Among 14 crystals that contain selenium, the aim was to find one whose isotopically pure lattice thermal conductivity at 300 K is 12.7 W/(m K), give or take 0.5 W/(m K). Each candidate was calculated in turn with PBEsol, using VASP. For each candidate, the transverse speed of sound is known from earlier work, and I've listed it below.

| candidate | transverse speed of sound (km/s) |
|---|---|
| Cd2SeS (P-4m2) | 1.76 |
| Cd2TeSe (I-42d) | 1.60 |
| Hg4SeS3 (Pmm2) | 1.40 |
| Li8Se3S (Pm-3m) | 3.27 |
| InCuSe2 (I-42d) | 1.97 |
| InCuSe2 (P3m1) | 1.78 |
| BeCdTeSe (Pmm2) | 2.09 |
| MgHgSe2 (P3m1) | 1.54 |
| Li6SeS2 (I4/mmm) | 3.80 |
| FeSeS (P2/m) | 4.22 |
| KInSe2 (I4/mcm) | 1.71 |
| InTlSe2 (I4/mcm) | 1.43 |
| Cd3Te2Se (Imm2) | 1.59 |
| MgZn2Se3 (I-4m2) | 2.22 |

Among crystals that contain selenium, a higher transverse speed of sound usually goes with a higher isotopically pure lattice thermal conductivity at 300 K, at least in earlier results. That steered which candidates I picked. For Cd2TeSe, the first candidate, the isotopically pure lattice thermal conductivity at 300 K came out as 4.8 W/(m K). Since the result is below the target, I picked MgZn2Se3, whose transverse speed of sound is higher, at 2.22 km/s. It came out at 12.6 W/(m K). So this is the crystal in question, and the search ended after two runs.